**Locating a required Debye temperature among crystals that contain arsenic**

The question is which of 10 crystals that contain arsenic reaches a Debye temperature of 293.9 K to within 8.0 K. Candidates are calculated one after another with SevenNet-0 in SevenNet. The candidates and their mean nearest-neighbour distance, as obtained in earlier calculations, are set out below.

```
candidate,mean nearest-neighbour distance (Å)
Cd2SiGeAs4 (I-4),2.484
Al5As3P2 (R3m),2.416
ZrCoAs (half-Heusler),2.542
Al3InSbAs3 (Ima2),2.534
As3N5 (Imm2),1.850
Mg2Ge2As3P (C2),2.455
In2AsP (R3m),2.603
GaIn4Sb3As2 (Cm),2.690
In3As2P (Imm2),2.609
Al4As3P (Pm-3m),2.623
```

For crystals that contain arsenic, previous results show that the Debye temperature is mostly lower where the mean nearest-neighbour distance is larger. The next candidate is chosen with this in mind.

The first candidate is GaIn4Sb3As2, and its Debye temperature comes out at 168.2 K.

Since the value lies below the target, Al5As3P2 is chosen for its smaller mean nearest-neighbour distance of 2.416 Å. Its result is 399.0 K.

Linear estimate from the last two results: a mean nearest-neighbour distance of about 2.541 Å. The closest candidate left is ZrCoAs, at 2.542 Å, which gives 295.3 K.

The crystal sought has thus been found, and the search is complete.